The task is to find which of 10 crystals of space group P2_1/c has a band gap of 2.28 eV, within 0.09 eV. Single-candidate runs with LDA in SIESTA are used. Lattice parameters and atomic positions come from an earlier relaxation with HSE06+D3. Known mean atomic mass of the candidates:

```
candidate	mean atomic mass (u)
H4C5	7.1
H3C4S	10.4
SiS2	30.7
GeS2	45.6
HC5SIO	26.2
CdH6C2	15.8
SnS2	60.9
HgH6C2	25.6
MgH6C2	6.0
ZnH6C2	10.6
```

In earlier results for crystals of space group P2_1/c, mean atomic mass and band gap mostly move in opposite directions, with a higher mean atomic mass corresponding to a smaller band gap. Candidates are chosen accordingly. Run 1: H4C5, band gap 3.06 eV. This is too high, so a crystal with a higher mean atomic mass is next: HgH6C2, with a mean atomic mass of 25.6 u. It gives 4.24 eV. The result for HgH6C2 moved away from the target, against the rule of thumb. The mean atomic mass is therefore not all that counts. The search continues. Since the result exceeds the target, the search turns to SnS2, whose mean atomic mass is higher, at 60.9 u. Its result is 1.89 eV. Below target, so the next choice is GeS2, with a lower mean atomic mass of 45.6 u. It yields 2.32 eV. With a deviation from 2.28 eV inside the tolerance, this crystal is the one sought.